Finding a crystal with a chosen Debye temperature among crystals that contain cobalt

Among 12 crystals that contain cobalt, we look for a Debye temperature of 424 K. Anything within 10 K will do. The Debye temperature comes from PET-OMat-S calculations in UPET 0.3.1, done for one candidate after another. Earlier calculations give the mean nearest-neighbour distance of each candidate. They are listed below.

| candidate | structure | mean nearest-neighbour distance (Å) |
|---|---|---|
| Co3SiGe | P-6m2 | 2.29 |
| Co3Pd3Pt2 | P4mm | 2.60 |
| CoNiB | Ima2 | 2.12 |
| MnFe3Co2Ni2 | Fmmm | 2.47 |
| CoAu | P4/mmm | 2.72 |
| CoNi2Cu4Ir | Pm | 2.52 |
| Zr4Co4BiSb3 | P-43m | 2.64 |
| V3Fe3Co2 | P-4m2 | 2.46 |
| Al2CoNiO6 | R3 | 1.89 |
| Co3IrSi4 | R3 | 2.33 |
| TiNbCo4 | Pmma | 2.48 |
| Fe3Co2Pd | P4/mmm | 2.49 |

Among crystals that contain cobalt, a larger mean nearest-neighbour distance mostly goes with a lower Debye temperature. This guides our choice.

1. The first candidate is CoNiB. Its Debye temperature comes out at 580 K.
2. Too high, so the next pick has a larger mean nearest-neighbour distance. That is V3Fe3Co2, at 2.46 Å, and it comes out at 472 K.
3. A linear estimate gives a mean nearest-neighbour distance of about 2.61 Å. We choose Co3Pd3Pt2, whose mean nearest-neighbour distance of 2.60 Å is the closest remaining. The calculation gives 331 K.
4. From a straight line through the last two results, we expect the target near a mean nearest-neighbour distance of 2.51 Å. Among those left, CoNi2Cu4Ir is nearest, with 2.52 Å. There we get 370 K.
5. Draw a straight line through the last two results. It puts the target at a mean nearest-neighbour distance of about 2.41 Å. Of the candidates left, MnFe3Co2Ni2 comes nearest, at 2.47 Å. It gives 398 K.

After five runs, the search stops here. The results so far and the search rule point to a mean nearest-neighbour distance between 2.46 Å and 2.47 Å. None of the untried candidates has a value in that range. The closest result was that of MnFe3Co2Ni2, at 398 K.